The aim is to find which of 9 crystals that contain aluminium has a refractive index of 1.76, within 0.04. The refractive index is calculated for one candidate at a time, with r2SCAN in the unnamed plane-wave code. The minimum direct gap of each candidate is known from earlier calculations. The following table lists these values.

\begin{tabular}{lrr}
\hline
candidate & structure & minimum direct gap (eV) \\
\hline
Al3As2P & I-4m2 & 2.19 \\
AlGa2Ag3O6 & C2/m & 1.53 \\
AlCuO2 & R-3m & 2.86 \\
AlN & P6\_3/mmc & 4.03 \\
AlHO2 & Pmn2\_1 & 6.87 \\
Al5GaN6 & P31m & 4.40 \\
AlBO3 & R-3c & 6.96 \\
AlGa3AsP3 & Cm & 1.95 \\
Al5Ga3N8 & Pm & 3.78 \\
\hline
\end{tabular}

The choice of candidates rests on earlier results for crystals that contain aluminium. In these, the refractive index is mostly lower where the minimum direct gap is larger.

The first candidate, Al5Ga3N8, gives 2.15.

Since the result lies above the target, a crystal with a larger minimum direct gap is taken next: Al5GaN6, at 4.40 eV, which gives 2.09.

The result is above the target. The next candidate, AlHO2, has a larger minimum direct gap of 6.87 eV and gives 1.73.

The result meets the target of 1.76 within the tolerance. This crystal is the one sought, and the search ends after three runs.